# Search for a given effective electron mass in crystals that contain oxygen

The search covers 13 crystals that contain oxygen for an effective electron mass of 0.20 mₑ, within 0.02 mₑ. Each candidate is run separately with LDA in CP2K 2026.2. From earlier calculations, the candidates have the following band gaps:

```
candidate           band gap (eV)
Na4SeSO8 (F222)               3.6
Ca5S4O (I4/mmm)               1.9
Mg8S3O5 (C2)                  1.1
CdCO3 (R-3c)                  2.8
La2MgTiO6 (P2_1/c)            3.4
RbGaO2 (Fd-3m)                2.5
PbZrO3 (P4mm)                 2.0
TiSnPb2O6 (I4mm)              2.3
AlGaIn2O6 (R3)                2.1
TiO2 (I4_1/amd)               2.0
Zn2AlAgSO3 (Cm)               0.4
Ge2CO6 (C2)                   4.1
CaZnO2 (Cmmm)                 1.6
```

For crystals that contain oxygen, earlier results suggest that the effective electron mass is mostly larger where the band gap is larger, so the choice follows the band gap. Mg8S3O5 comes first. Its effective electron mass is 0.29 mₑ. This is too high. The next candidate should have a smaller band gap. Zn2AlAgSO3, at 0.4 eV, gives 0.20 mₑ. The result meets the target of 0.20 mₑ, which ends the search with this crystal.